### A survey of crystals that contain cadmium in search of a wanted minimum direct gap

The task is to pick, from 12 crystals that contain cadmium, a crystal with a minimum direct gap of 0.801 eV within 0.090 eV. We calculate the minimum direct gap with PBEsol in GPAW 26.7.0, one candidate at a time. Before these calculations, all structures were relaxed with LDA.

The candidates and their known mean atomic mass are these:

| candidate | mean atomic mass (u) |
|---|---|
| ZnCd2Te2Se (Imm2) | 104.06 |
| CdTe (zinc blende) | 120.00 |
| ZnCd3Te2Se2 (Cmm2) | 101.97 |
| Zn3CdSe3S (R3m) | 72.19 |
| MgZn2CdO4 (P3m1) | 41.43 |
| Cd2SeS (P3m1) | 83.96 |
| CdCu2O4 (I4_1/amd) | 43.36 |
| Mg6ZnCdO8 (Cmmm) | 28.23 |
| ZnCdSeS (P3m1) | 72.21 |
| CsCd4As3 (P4/mmm) | 100.91 |
| ZnCdF4 (Cmmm) | 42.30 |
| Be3CdSe3S (R3m) | 51.05 |

For crystals that contain cadmium, a higher mean atomic mass mostly goes with a smaller minimum direct gap, as earlier results show. We use this to choose among the candidates. Starting with ZnCdF4, we obtain 2.844 eV. Being above the target, this points to a higher mean atomic mass, so we try CdTe at 120.00 u. It yields 0.738 eV. The result agrees with 0.801 eV within the tolerance, so this is the crystal that was sought.